Finding a chosen electron affinity among single layers

Here the question is which of 11 single layers gives an electron affinity of 4.43 eV. A deviation of 0.09 eV is allowed. The electron affinity is calculated candidate by candidate, using AM05 in SIESTA.

The band gap of every candidate is known from earlier calculations. Here they are.

| candidate | band gap (eV) |
|---|---|
| ZnCd3Br8 | 3.63 |
| Hg2WO4 | 2.34 |
| TiCdBr5Cl | 1.50 |
| LiSbBr4 | 2.03 |
| ZnCd3I8 | 2.45 |
| TiCdCl6 | 2.03 |
| GaIn5Te2Se4 | 1.40 |
| TiCdBrCl5 | 1.83 |
| ZnCd3F8 | 4.02 |
| ZnCd3Cl8 | 4.30 |
| TiCdBr3Cl3 | 1.69 |

The choice is guided by earlier results. In single layers, the band gap and the electron affinity mostly move in opposite directions. A larger band gap points to a smaller electron affinity.

Start with ZnCd3Br8. The calculation gives 3.28 eV. The result is below the target. A crystal with a smaller band gap is needed. Hg2WO4 has a band gap of 2.34 eV, and it gives 3.93 eV. This lies below the target. A smaller band gap should help. TiCdBrCl5 is taken next, with a band gap of 1.83 eV. The result is 5.60 eV. Too high. The next candidate needs a larger band gap. That is LiSbBr4, at 2.03 eV. Its result is 4.49 eV. This crystal meets the target of 4.43 eV. The search is complete.